# A screen of crystals of space group Pnma for a given minimum direct gap

Here we have 9 crystals of space group Pnma. We want one whose minimum direct gap is 3.77 eV, give or take 0.10 eV. The runs use SCAN in VASP, one candidate at a time. Before these calculations, all structures had been relaxed with r2SCAN. The mean atomic mass is already known for every candidate. The table lists it.

| candidate | mean atomic mass (u) |
|---|---|
| Bi2Se3 | 130.97 |
| MgGeO2 | 32.23 |
| In2O3 | 55.53 |
| InPO4 | 34.96 |
| CaH2 | 14.03 |
| TaCuS3 | 68.14 |
| TiO2 | 26.62 |
| Sb2Se3 | 96.09 |
| As2Se3 | 77.35 |

For crystals of space group Pnma, earlier results link mean atomic mass and minimum direct gap. Where the mean atomic mass is higher, the minimum direct gap is mostly smaller. This helps us pick candidates.

First we calculate In2O3. Its minimum direct gap is 0.81 eV. The result is too low. A crystal with a lower mean atomic mass should help. We choose CaH2, at 14.03 u, and get 4.23 eV. The straight line through the last two results reaches the target at a mean atomic mass of about 19.61 u, and TiO2 (26.62 u) is closest among those left. It gives 3.71 eV. It is within the tolerance, so the search ends with this crystal.